## Matching a target ionisation energy within films with (11-20) faces

Aim: among 11 films with (11-20) faces, find one with an ionisation energy of 4.167 eV, within 0.100 eV. Candidates are calculated one by one with revPBE in SIESTA 5.4.2. Relaxation of the structures was done earlier with PBE, not with the method used here.

Earlier calculations give the band gap of each candidate:

```
candidate,crystal structure,film,band gap (eV)
Ga2SbAs(11-20),R3m,4.2 Å,1.377
NaNbO2(11-20),P6_3/mmc,7.4 Å,0.152
BaCd2BiSb(11-20),P3m1,9.9 Å,0.610
Li2TaNbO6(11-20),R-3,7.8 Å,2.661
LaLuO3(11-20),P3m1,3.8 Å,3.375
CsRbI2(11-20),R-3m,10.8 Å,3.818
CaAl2SiPb(11-20),P3m1,4.3 Å,0.748
SiGe3(11-20),P3m1,"12.0 Å, H-capped",1.075
ScAlMgO4(11-20),R3m,8.2 Å,3.833
Al2Ga3P5(11-20),R3m,5.8 Å,0.563
LiTaO3(11-20),R3c,5.2 Å,3.904
```

The choice is guided by earlier results for films with (11-20) faces: a larger band gap has mostly come with a higher ionisation energy.

Starting with ScAlMgO4(11-20), the calculated ionisation energy is 5.386 eV.

The result is too high. Next comes LaLuO3(11-20), whose band gap is smaller (3.375 eV). It gives 4.132 eV.

With this result the search has found its crystal, after two runs.